The aim was to find, among 13 crystals of three elements, a crystal with a minimum direct gap of 7.397 eV within 0.100 eV. Calculations used LDA in VASP 6.6.1, one candidate after another.

The candidates and their volume per atom, taken from earlier calculations, are given below.

```
candidate     structure  volume per atom (Å³)
SbPO5              C2/c                12.256
Al2GaSb3           Imm2                28.480
BPO4             P3_121                 9.361
TiPtSn     half-Heusler                19.102
ZnPbTe2          P6_3mc                32.608
BiPS4               I-4                22.638
InAlN2            I-42d                12.437
AlInO3         P6_3/mmc                10.670
Lu2CdS4          spinel                22.904
ScInO3              R-3                11.851
Al3GaSe6             R3                20.186
LiInSe2          I4/mcm                22.046
Cu5AgCl6           P3m1                18.547
```

We guided the choice by a trend seen in earlier results for crystals of three elements. Those with a larger volume per atom mostly show a smaller minimum direct gap.

For Cu5AgCl6, the first candidate, the minimum direct gap is 0.367 eV. The value is too low. The next candidate, BPO4, has a smaller volume per atom of 9.361 Å³ and gives 7.360 eV. Its value matches 7.397 eV within the tolerance, so this crystal is the one we looked for.